The lattice parameter c of NaAuBr2 (R-3m) as a function of pressure

Using PBEsol in VASP, we search for the pressure that gives NaAuBr2 (R-3m) a lattice parameter c of 18.90 Å, within a tolerance of 0.03 Å. Calculations can be done at 0, 0.5, 1 and 2 GPa and at no other settings.

Our first calculation is at 0.5 GPa, and it gives 18.73 Å. The current value is too low. From physics, pressure usually shortens the lattice parameters, so the search moves on to 0 GPa. The result is 18.90 Å. That is within the tolerance, so the search ends here after two runs.